For TiSiGe (Fdd2), the question is which biaxial strain in the (001) plane brings the volume per atom to 14.99 Å³, within 0.04 Å³. This is answered by calculations with PET-OMat-S in UPET 0.3.1. Runs are limited to -1.6, -0.8, 0, +0.8 and +1.6 %, and no intermediate settings are available.

The initial calculation at 0 % yields 15.17 Å³. So far the value is too high. It is known that stretching a crystal usually gives it more volume. The search therefore moves to -1.6 %, which gives 14.78 Å³. A straight line through the last two runs reaches the target at about -0.74 %. The nearest available setting is -0.8 %, which gives 14.97 Å³. This lies within the tolerance, and the search is complete after three runs in total.